Finding the biaxial strain in the (001) plane that gives ZnCd2Hg3Te3S3 (Cm) the wanted density

At which biaxial strain in the (001) plane does the density of ZnCd2Hg3Te3S3 (Cm) reach 6.437 g/cm³, within 0.008 g/cm³? We answer this with r2SCAN calculations in the unnamed plane-wave code. We can run calculations at -1, -0.5, 0, +0.5 and +1 %, and at no other settings.

Our first run is at 0 % and gives 6.474 g/cm³.

So far the value is too high. Since stretching a crystal usually lowers its density, the next run moves to the side that this points to, with +0.5 %, and gives 6.435 g/cm³. With the result inside the tolerance around the target of 6.437 g/cm³, the search is complete.